The thickness of a film with (100) faces that gives GaTlSe2 (I4/mcm) a chosen band gap

At what thickness of a film with (100) faces does the band gap of GaTlSe2 (I4/mcm) come to 0.734 eV, within a tolerance of 0.030 eV? Calculations with LDA in GPAW are used to find out. Calculations for this entry are available only at 3.9, 7.8, 11.7 and 15.6 Å.

The opening run is made at 3.9 Å and comes out at 0.904 eV. Too high at the extreme setting, so the next run moves inward. At 11.7 Å the result is 0.461 eV. The results at 3.9 Å and 11.7 Å enclose the target. The run at 7.8 Å, which lies between them, comes out at 0.732 eV. This result lies within the tolerance, and the search ends.